Picking from crystals that contain calcium a crystal with the right entropy at 298 K

I looked for one of 13 crystals that contain calcium with an entropy at 298 K of 26.6 J/(K·mol of atoms) within 0.7 J/(K·mol of atoms), calculating the candidates one by one with PET-OMAD-S in UPET. The candidates' mean nearest-neighbour distances, from calculations done earlier, are set out in this table:

```
candidate         structure  mean nearest-neighbour distance (Å)
CaH2               fluorite                                 2.32
CaAuAs         half-Heusler                                 2.81
CaMgS2               P4/mmm                                 2.72
NaCaP                 P-62m                                 2.88
CaCd              CsCl type                                 3.26
CaPd2P2                Fmmm                                 2.47
CaTl3            Cu3Au type                                 3.37
Ca4TeS3               Pm-3m                                 2.91
CaRu2As2             I4/mmm                                 2.58
Ca5Se4S                Immm                                 2.89
CaHgO2                 R-3m                                 2.06
CaCdF4               P4/mmm                                 2.34
CsCaF3     cubic perovskite                                 2.43
```

For crystals that contain calcium, previous results suggest that where the mean nearest-neighbour distance is larger, the entropy at 298 K is mostly higher too. I let that guide the search.

I started with CaPd2P2, which came out at 31.2 J/(K·mol of atoms). With the result too high, I turned to CaH2, which has a smaller mean nearest-neighbour distance (2.32 Å), and obtained 12.0 J/(K·mol of atoms). Going by a straight line through the last two results, the target should lie at a mean nearest-neighbour distance near 2.43 Å. I chose CsCaF3 (2.43 Å), the closest of those not yet tried, and got 34.1 J/(K·mol of atoms). Drawing a straight line through the two latest results gives about 2.39 Å for the mean nearest-neighbour distance. CaCdF4, at 2.34 Å, is the nearest of the remaining crystals, and its result was 26.0 J/(K·mol of atoms). This crystal fits the target, so no further candidates needed checking.